# Working out the pressure needed for a given band gap in NaBr (rock salt)

We used Quantum ESPRESSO 7.5 with PBEsol to work out which pressure gave NaBr (rock salt) a band gap of 4.07 eV, allowing 0.03 eV either way. Only the settings 0, 1.5, 3 and 6 GPa are admissible for the calculations.

We started at 3 GPa and got 4.39 eV. The value so far was too high. One point could not tell us the direction, so a second run at 6 GPa was needed, and it gave 4.66 eV. The linear estimate from the last two runs put the target at about -0.6 GPa, so we went to 0 GPa, the nearest available setting. That gave 4.05 eV. That landed within the tolerance, which ended the search.

The table below lists every run described above, in the order they were made.

```
pressure (GPa),band gap (eV)
3,4.39
6,4.66
0,4.05
```